Biaxial strain in the (100) plane required for a target minimum direct gap in TaVMoO8 (Cm)

The question was at which biaxial strain in the (100) plane the minimum direct gap of TaVMoO8 (Cm) reached 2.00 eV, within 0.01 eV. It was answered with rSCAN calculations in VASP. Structural relaxation had been done beforehand with r2SCAN. Runs were available for -4.5, -3, -1.5 and 0 %, and only for these.

A first run was made at -1.5 %. It gave 1.86 eV.

Too low so far. The direction could not be told from one run, so a run at 0 % was added, which gave 1.80 eV.

A linear estimate from the last two runs put the target at about -5.0 %. The run was made at -4.5 %, the closest setting available, and gave 2.07 eV.

A straight line through the last two runs reached the target at about -3.3 %. The nearest available setting was -3 %, which gave 1.99 eV.

With this the target of 2.00 eV was met within the tolerance, and the search stopped.